## Finding the biaxial strain in the (0001) plane at which In2Ni3Cu (P-6m2) has the desired volume per atom

For In2Ni3Cu (P-6m2), the biaxial strain in the (0001) plane is sought at which the volume per atom equals 15.71 Å³ to within 0.02 Å³. The calculations use PBEsol in SIESTA. The available settings are limited to -1, -0.5, 0, +0.5 and +1 %, and no runs can be made at other values.

A first run is made at 0 %. It gives 15.50 Å³. As stretching a crystal usually gives it more volume, and the present result is too low, the setting +0.5 % lies on the appropriate side. Its run gives 15.61 Å³.

A linear estimate through the two latest runs gives about +0.95 %. The run at the nearest setting, +1 %, yields 15.71 Å³. This is within the tolerance, and the search ends here.